# The elastic constant C11 of crystals that contain strontium and the selection of a candidate

In this section, 12 crystals that contain strontium were searched for one with an elastic constant C11 of 284.9 GPa to within 10.0 GPa. The runs were made one after another with PBEsol in VASP.

For each candidate, the formation energy was available from previous calculations, as the table shows.

```
candidate          structure  formation energy (eV/atom)
KSr2AsBr2              P-6m2                       -1.62
Sr2ZrPdO6              Fm-3m                       -2.49
Sr2ZrSnO6             P4/mmm                       -2.85
SrZnNF                P4/nmm                       -1.61
K5Sr2As3              I4/mmm                       -0.57
SrFeO3      cubic perovskite                       -2.11
SrCa2SbN              P4/mmm                       -1.10
Sr3ZrTi2O9             P-3m1                       -3.31
Sr2NbAlO6              Fm-3m                       -3.15
SrCdSnH2                P3m1                       -0.34
SrTiO3                I4/mcm                       -3.29
SrCa2Se3               P-3m1                       -2.04
```

Earlier results for crystals that contain strontium had shown that those with a higher formation energy mostly had a lower elastic constant C11, and this guided the choice.

1. For Sr3ZrTi2O9, the first candidate, the elastic constant C11 was 312.2 GPa.
2. The result exceeded the target, and a candidate with a higher formation energy was chosen, Sr2NbAlO6 at -3.15 eV/atom. This gave 317.9 GPa.
3. The result for Sr2NbAlO6 moved away from the target, against the rule of thumb, so the formation energy was not all that counted. The search went on. As the value was above the target, Sr2ZrSnO6 was calculated next, having a higher formation energy, -2.85 eV/atom. It gave 283.4 GPa.

The crystal examined last was accordingly the one being looked for.